## Finding a crystal with a chosen surface energy among films with (11-20) faces

Using LDA in Quantum ESPRESSO, we calculate the surface energy of 11 films with (11-20) faces one after the other until one of them comes within 0.08 J/m² of 0.58 J/m².

From earlier calculations, the mean nearest-neighbour distance of each candidate is already known. The values are listed below.

```
candidate,crystal structure,film,mean nearest-neighbour distance (Å)
GaInN2(11-20),P3m1,5.0 Å,1.92
Sr2CaF6(11-20),P-3m1,5.9 Å,2.32
SrPtAs(11-20),P6_3/mmc,8.4 Å,2.62
BaSi2(11-20),P6/mmm,8.1 Å,2.70
Cd5Te4S(11-20),R3m,4.5 Å,2.63
LiNbO3(11-20),R3c,5.1 Å,1.85
RbLaF4(11-20),R-3m,6.2 Å,2.35
NiPd(11-20),R-3m,7.9 Å,2.46
YCoO3(11-20),R-3c,5.3 Å,1.91
CdHgSeS(11-20),R3m,6.3 Å,2.49
ZrHfN2(11-20),P-6m2,6.2 Å,2.11
```

In films with (11-20) faces, as earlier results show, the surface energy mostly decreases as the mean nearest-neighbour distance becomes larger. This served as our guide in the search.

The first candidate is SrPtAs(11-20), and its surface energy comes out as 1.14 J/m². The result is above the target. We therefore pick BaSi2(11-20), whose mean nearest-neighbour distance is larger at 2.70 Å, and obtain 0.59 J/m². That matches the target of 0.58 J/m², and the search stops after two runs.